Among 11 elemental crystals, a crystal with an entropy at 298 K of 33.5 J/(K·mol of atoms), within 0.9 J/(K·mol of atoms), was sought. Candidates were calculated one after another with PBEsol in VASP.

The mean nearest-neighbour distance of each candidate was known from earlier calculations and is listed in the table below.

\begin{tabular}{lrr}
\hline
candidate & structure & mean nearest-neighbour distance (Å) \\
\hline
Zr & hcp & 3.151 \\
Hf & fcc & 3.122 \\
Sn & P6\_3/mmc & 2.826 \\
Sr & bcc & 4.052 \\
Rh & R-3m & 2.665 \\
Ge & Cmcm & 2.454 \\
Zr & fcc & 3.158 \\
La & fcc & 3.614 \\
Al & fcc & 2.841 \\
Ti & fcc & 2.866 \\
Ge & P4\_2/mnm & 2.456 \\
\hline
\end{tabular}

Since earlier results for elemental crystals had mostly paired a larger mean nearest-neighbour distance with a higher entropy at 298 K, this relation was used to pick the next candidate. The first candidate was La, with an entropy at 298 K of 59.2 J/(K·mol of atoms). Since the value was above the target, the search moved to a smaller mean nearest-neighbour distance with Ge (Cmcm), at 2.454 Å, which gave 33.7 J/(K·mol of atoms). This was the crystal that had been looked for, and the search ended.